We look for the strain along a shortest lattice vector under uniaxial stress that brings the band gap of WMoO6 (single layer) to 1.185 eV, allowing a tolerance of 0.020 eV. The calculations use PW91 in GPAW. Note for reference: the atomic positions and cells were relaxed with PBE before these calculations were run. Calculations are available only at -2.4, -1.2, 0, +1.2 and +2.4 %, so the answer has to be one of these settings.

A first calculation at 0 % yields 1.050 eV.

Too low so far. Since one run alone does not show which way to go, a second one follows at -1.2 %, yielding 1.171 eV.

That is close enough to 1.185 eV, and the search stops after two runs.